### A crystal with a chosen minimum direct gap from among crystals of space group P2_1/c

Among 9 crystals of space group P2_1/c, we look for one whose minimum direct gap comes to 3.3 eV within 0.1 eV, calculating the minimum direct gap with PBEsol in GPAW for one candidate after another.

Previous calculations have already established the mean nearest-neighbour distance of the candidates, and these values are listed here.

| candidate | mean nearest-neighbour distance (Å) |
|---|---|
| OsAsS | 2.34 |
| Sn2P2O7 | 1.65 |
| TiGeO4 | 1.91 |
| BaGa2As2 | 2.66 |
| LuScAl2O6 | 1.87 |
| CaMgO4 | 1.71 |
| SnSiO4 | 1.83 |
| ZrO2 | 2.08 |
| SrLa2SnO6 | 2.17 |

Earlier results for crystals of space group P2_1/c show that those with a larger mean nearest-neighbour distance mostly have a smaller minimum direct gap. This guides the choice among the candidates.

A first calculation, for BaGa2As2, gives 1.3 eV.

Being too low, this points towards a smaller mean nearest-neighbour distance. The candidate TiGeO4, with a mean nearest-neighbour distance of 1.91 Å, gives 1.5 eV.

Since the result falls short of the target, we turn to a smaller mean nearest-neighbour distance and take Sn2P2O7, with 1.65 Å, which gives 3.3 eV.

With this value inside the tolerance, the crystal in question has been found.